For GaSe (single layer), find the biaxial strain in its plane at which the minimum direct gap comes to 2.4 eV within 0.1 eV. Each run is a calculation with AM05 in SIESTA. Only the following settings are available: -1.2, 0, +1.2 and +2.4 %.

To begin, 0 % is tried, giving 2.1 eV. One run cannot tell which way raises the value, so the next is at +2.4 %. It gives 1.6 eV. Next comes -1.2 %, the available setting nearest to -1.4 %, where a straight line through the last two runs reaches the target. It gives 2.4 eV. Since this lies within the tolerance of the target value, no further runs are needed.

Listed below, in order of execution, are the runs described so far.

| strain (%) | minimum direct gap (eV) |
|---|---|
| 0 | 2.1 |
| 2.4 | 1.6 |
| -1.2 | 2.4 |